## Electron affinity among films that contain oxygen

The question: which of 9 films that contain oxygen has an electron affinity of 3.6 eV, within 0.1 eV? The electron affinity is calculated with BLYP in SIESTA 5.4.2, for one candidate at a time. The structures were relaxed beforehand with PBE. Below is the band gap for each candidate. These values come from earlier calculations.

| candidate | crystal structure | film | band gap (eV) |
|---|---|---|---|
| YTaO4(010) | C2/c | 16.6 Å | 3.54 |
| TiGeO4(010) | Cmmm | 16.3 Å | 0.98 |
| Lu2Si2O7(110) | C2/m | 5.3 Å | 3.47 |
| Al2O3(001) | C2/m | 11.0 Å | 2.78 |
| Li2NbBiO6(11-20) | R-3 | 7.9 Å | 0.89 |
| SiO2(110) | C222_1 | 4.4 Å | 5.63 |
| YAlO3(11-20) | R-3c | 10.6 Å | 4.14 |
| MgV2O6(010) | C2/m | 6.9 Å | 2.83 |
| ScAlGa2O6(100) | – | 12 Å, Sc at the surface | 3.36 |

Among films that contain oxygen, a larger band gap mostly goes with a smaller electron affinity. We use this to choose the next candidate.

The first candidate is SiO2(110). Its electron affinity comes out at 2.5 eV.

Too low. The next candidate should have a smaller band gap. We take YAlO3(11-20) (4.14 eV), which gives 2.0 eV.

YAlO3(11-20) does not follow the rule of thumb. Its result is further from the target. Other things besides the band gap matter, so we press on. A smaller band gap should bring the value up. So we try Al2O3(001), at 2.78 eV. The result is 3.6 eV.

This crystal meets the target of 3.6 eV. The search is complete.